For WS2 (R3m), the pressure is sought at which the band gap equals 0.65 eV, with a tolerance of 0.01 eV. The values are obtained from calculations with PBE+D3(BJ) in GPAW 26.7.0. Results can be obtained at 0, 1.5, 3 and 4.5 GPa, and at no other settings.

A first calculation is carried out at 3 GPa and returns 0.70 eV.

The value exceeds the target, but one run gives no indication of the direction to take. A second run at 0 GPa gives 0.89 eV.

Since the last change led away from the target, a setting on the other side, 4.5 GPa, is tried next. It gives 0.63 eV.

The search ends without a setting that meets the tolerance. The target of 0.65 eV falls between the values obtained for 3 GPa and 4.5 GPa, two neighbouring settings, and the nearer result is that of 4.5 GPa, namely 0.63 eV. Interpolating linearly between them gives an estimate of about 4.1 GPa.